## Search over share of La replaced by Sc for a target lattice parameter a of LaS (rock salt)

The target is a lattice parameter a of 3.6225 Å for LaS (rock salt), with a tolerance of 0.0200 Å. The setting varied is share of La replaced by Sc, and each point is calculated with PBEsol in Quantum ESPRESSO. Only 0, 33.3, 66.7 and 100 % can be used as settings for the runs.

A first calculation at 66.7 % returns 3.7490 Å. This is too high, and one run does not show which way to go. A second run at 33.3 % gives 3.9111 Å. A straight line through the last two runs reaches the target at about 93 %. The nearest available setting is 100 %, which gives 3.6344 Å. That matches the target of 3.6225 Å within the tolerance, and the search stops here.